### Finding the biaxial strain in the (001) plane that gives In4SbAs2P (Pmm2) the wanted mean nearest-neighbour distance

The aim here is to find the biaxial strain in the (001) plane at which In4SbAs2P (Pmm2) has a mean nearest-neighbour distance of 2.6265 Å, within 0.0020 Å. The calculations use PBEsol in VASP 6.6.1. Runs exist for -2.4, -1.2, 0, +1.2 and +2.4 % and for no other settings.

Starting at 0 %, we get 2.6174 Å. The value so far is too low. Since stretching a crystal usually moves its atoms apart, the next setting to try is +2.4 %, which gives 2.6356 Å. From the last two runs, a linear estimate gives roughly +1.2 %. The next run is at +1.2 %, the nearest available, and gives 2.6266 Å. That result is within the tolerance, which ends the search.